**Which of the crystals of space group P3m1 has the wanted band gap**

10 crystals of space group P3m1. Looking for a band gap of 0.8 eV (within 0.1 eV). One calculation per candidate, LDA in VASP. Before these runs, all structures were relaxed with r2SCAN. Known mean atomic mass for each candidate:

\begin{tabular}{lr}
\hline
candidate & mean atomic mass (u) \\
\hline
ScAl5N6 & 21.99 \\
ScGa5N6 & 39.80 \\
B3AsP2 & 28.22 \\
ScIn5N6 & 58.59 \\
ZrSiC2 & 35.83 \\
Cd4TeSe2S & 95.91 \\
TaWCN & 97.70 \\
Sr3SiS & 64.60 \\
HgGeS & 101.76 \\
Ta2ReMoP4 & 95.99 \\
\hline
\end{tabular}

Among crystals of space group P3m1, earlier results link a higher mean atomic mass to a smaller band gap in most cases. The choice follows this.

Started with B3AsP2. Got 1.0 eV. Too high. Next comes ZrSiC2, whose mean atomic mass is higher at 35.83 u. Its result is 0.8 eV. The crystal we looked for is found. The search ends.